**A target ionisation energy among films with (100) faces**

We have 10 films with (100) faces and want one with an ionisation energy of 7.1 eV, give or take 0.1 eV. The ionisation energy is obtained from HSE06@PBE calculations in GPAW, for one candidate after another. Structural relaxation was carried out earlier with PBE and not repeated for these calculations.

Earlier calculations give the following values of band gap for the candidates.

| candidate | crystal structure | film | band gap (eV) |
|---|---|---|---|
| MgZnF4(100) | – | 13 Å, F at the surface | 6.592 |
| GaAlAs2(100) | P-4m2 | 6.1 Å | 0.920 |
| ZrO2(100) | P4_2/nmc | 10.9 Å | 5.482 |
| Al5As2P3(100) | Imm2 | 7.9 Å | 2.061 |
| Li2SO4(100) | P2_1/c | 8.1 Å | 7.536 |
| Ga4In2AsP4N(100) | – | 8 Å, N at the surface | 1.624 |
| PdPtS2(100) | – | 9 Å, S at the surface | 0.984 |
| GaInAsP(100) | Pmn2_1 | 8.3 Å | 1.821 |
| GaIn2P3(100) | I-4m2 | 8.2 Å | 1.903 |
| AlGa2As3(100) | Imm2 | 10.2 Å | 1.496 |

Among films with (100) faces, a larger band gap has mostly gone together with a higher ionisation energy in earlier results, and we use this to choose. We start with Al5As2P3(100), whose ionisation energy comes out as 6.0 eV. The value is below the target, so we turn to a crystal with a larger band gap. For ZrO2(100), at 5.482 eV, the result is 7.2 eV. That matches 7.1 eV within the tolerance, so this crystal is the one sought, found after two runs.